## Tuning the pressure of RuBi (rock salt) by volume per atom

Aim: find the volume per atom at which RuBi (rock salt) has a pressure of -10.1 GPa, within 0.9 GPa. The runs use LDA in VASP. Runs can only be done at 9.979, 19.959, 21.363, 22.635 and 22.636 Å³. Nothing in between is available.

A first calculation at 21.363 Å³ comes out at -7.9 GPa. Because a smaller volume means a higher pressure, and the current value is too high, 22.635 Å³ is the setting to try next. It gives -12.5 GPa. Closing this one unmatched. 21.363 Å³ is the closest result (-7.9 GPa), but like its neighbour it sits outside the tolerance. Since -10.1 GPa lies between the results for 21.363 Å³ and 22.635 Å³, a straight-line estimate puts it at about 21.971 Å³.